Finding the strain along [100] under uniaxial stress that gives HfSi (Pnma) the wanted uniaxial stress

Question: at which strain along [100] under uniaxial stress does HfSi (Pnma) reach a uniaxial stress of 2.73 GPa, to within 0.30 GPa? The answer comes from PBEsol calculations run in VASP. The available runs cover -2, -1, +1 and +2 %, and nothing in between or beyond.

We start at -1 %, which gives -1.91 GPa. The value so far is too low. Since more stretching needs more tensile stress, the next setting to try is +1 %, which gives 1.82 GPa. Still short of the target, though moving the right way. Going on to +2 % gives 3.57 GPa. Between the neighbouring settings +1 % and +2 % the result passes the target of 2.73 GPa, but both miss it by more than the tolerance. So no setting fits. The closest one is +2 %, with 3.57 GPa, and a straight line between the two results crosses the target at about +1.5 %.